Our goal is a crystal with a band gap of 1.48 eV, within 0.09 eV, chosen from 13 crystals of two elements. The calculations use revPBE+D3(BJ) in GPAW, and we run them for one candidate at a time.

The table below lists the mean nearest-neighbour distance of each candidate, known from earlier calculations.

| candidate | mean nearest-neighbour distance (Å) |
|---|---|
| SnSe2 (CdI2 type) | 2.7198 |
| GaP (wurtzite) | 2.3632 |
| BP (wurtzite) | 1.9383 |
| GaSb (zinc blende) | 2.6407 |
| InP (wurtzite) | 2.5370 |
| ZnSe (zinc blende) | 2.4371 |
| AlP (wurtzite) | 2.3481 |
| ZnS (zinc blende) | 2.3185 |
| InAs (rock salt) | 2.8131 |
| MgO (rock salt) | 2.0990 |
| InAg (P4/mmm) | 3.0128 |
| SnSe2 (P6_3/mmc) | 2.7931 |
| ZnO (rock salt) | 2.1440 |

Among crystals of two elements, a larger mean nearest-neighbour distance mostly goes together with a smaller band gap, as earlier results show. This gives us a useful hint for choosing the next candidate.

First we take InP, for which the band gap is 0.86 eV. Too low, so next comes GaP with a smaller mean nearest-neighbour distance of 2.3632 Å, giving 1.47 eV. This lies close enough to 1.48 eV, so the search ends with this crystal after two runs.